Finding the biaxial strain in the (100) plane that gives GeSiC2 (P-4m2) a chosen shear modulus

This section follows a search for the biaxial strain in the (100) plane at which the shear modulus of GeSiC2 (P-4m2) equals 160.5 GPa within 0.6 GPa, using PBEsol in Quantum ESPRESSO. It is worth keeping in mind that the runs are limited to a fixed set of settings, namely -2, -1, 0, +1 and +2 %.

The first run, at 0 %, gives 167.3 GPa. We are above the target, and with only one run the way forward is not clear. At -1 % the value is 170.0 GPa. Drawing a straight line through the last two results, we expect the target near +2.5 %. We run the closest available setting, +2 %, and obtain 160.7 GPa. The search ends here after three runs. At +2 % the value is 160.7 GPa, which meets the target.